We want to find the pressure at which La2O3 (P-3m1) has a bulk modulus of 133 GPa, with a tolerance of 2 GPa. To do this, we run PBEsol calculations in Quantum ESPRESSO 7.5 at several settings. Keep in mind that the search is limited to the settings 0, 2, 4, 6 and 8 GPa, because runs can only be carried out at these.

The first run, at 0 GPa, gives 124 GPa.

With the starting setting at one extreme and its result too low, the remaining options all lay in one direction. Following that direction, 4 GPa was run next and gave 139 GPa.

A straight line through the last two runs reaches the target at about 2.4 GPa. The nearest available setting is 2 GPa, which gives 132 GPa.

The value is within the tolerance, which completes the search after three runs.